My aim was to find the pressure for which the lattice parameter a of Al2B4PN5 (P3m1) comes to 2.850 Å with an accuracy of 0.002 Å. I did this with r2SCAN+D3(BJ) in VASP. Only 0, 1.5, 3 and 6 GPa could be used as settings in my runs.

I started at 0 GPa and got 2.858 Å.

The value so far was too high. Since pressure usually shortens the lattice parameters, I moved to 1.5 GPa, which gave 2.850 Å. Because this result is within the tolerance of the target, I did not need any further runs.